## Determination of the biaxial strain in the (001) plane that yields a prescribed volume per atom in HfO2 (rutile)

The aim is a volume per atom of 12.617 Å³ for HfO2 (rutile), with a tolerance of 0.030 Å³. The required biaxial strain in the (001) plane is located by a series of PBE calculations in CP2K. The settings considered here are restricted to -2, -1, 0, +1 and +2 %.

The search is begun at 0 %, where 12.450 Å³ is found.

It is known that stretching a crystal usually gives it more volume. With the current value too low, the calculation was therefore repeated at +2 %, which yielded 12.808 Å³.

From a straight line through the two most recent results, the target is expected at about +0.9 %. The run is made at +1 %, the nearest available setting, and gives 12.626 Å³.

This lies within the tolerance, and the search was concluded after three runs.